At which share of Te replaced by S does the ionisation energy of PtTe2 (single layer) reach 6.194 eV, within 0.070 eV? This is answered with PBE calculations in PySCF 2.15.1. Possible runs are restricted to the settings 0, 50, 75 and 100 %.

We start at 0 % and obtain 4.798 eV.

Next run: 75 %, which gives 5.642 eV. It was chosen because the first run used a setting at one end of the range and gave too low a value, so all remaining candidates lie on one side.

Not far enough yet. The next setting, 100 %, lies further in the same direction and gives 6.186 eV.

The result falls within the tolerance. No further runs are needed.

For reference, here are the runs described above, listed in the order they were done.

\begin{tabular}{lr}
\hline
share replaced (\%) & ionisation energy (eV) \\
\hline
0 & 4.798 \\
75 & 5.642 \\
100 & 6.186 \\
\hline
\end{tabular}